# Searching crystals of four elements for a target elastic constant C11

Which of 10 crystals of four elements has an elastic constant C11 of 78.06 GPa, within 10.00 GPa? Candidates are calculated one at a time with AM05 in VASP. The table below collects the volume per atom of each candidate, known from previous calculations.

```
candidate   structure  volume per atom (Å³)
Mg2AlCuSe4      I-42m                23.841
Sr2TiPbO6      P4/mmm                13.713
Cs2YAgI6        Fm-3m                43.281
Ca3Ag3AsP2      P-62m                19.661
ZnWPb2O6        Fm-3m                12.637
Cs2YAgCl6       Fm-3m                30.554
ScGaCu2O4       P-3m1                11.833
GaInCu2O4       P-3m1                12.344
Cd2PbSe2S       P-3m1                23.457
Mg2ZrTiO6      P4/mmm                12.295
```

Guiding the choice: in earlier results for crystals of four elements, those with a larger volume per atom mostly had a lower elastic constant C11.

First candidate: GaInCu2O4, with an elastic constant C11 of 184.02 GPa. Too high. Next is Mg2AlCuSe4, which has a larger volume per atom (23.841 Å³), giving 71.38 GPa. Close enough to 78.06 GPa. This crystal is the one, found after two runs.